The task is to find the strain along [001] under uniaxial stress that gives AlTlF4 (P4/mmm) a density of 5.95 g/cm³, to within 0.01 g/cm³. The runs use PBEsol in VASP. Calculations are available only at the following settings: -1.5, 0, +1.5 and +3 %.

At 0 %, the result is 6.07 g/cm³. The value so far is too high. Since stretching a crystal usually lowers its density, the next run moves to +3 %, which gives 5.95 g/cm³. The search is complete, since the result now meets the target of 5.95 g/cm³ within the tolerance. It used two runs.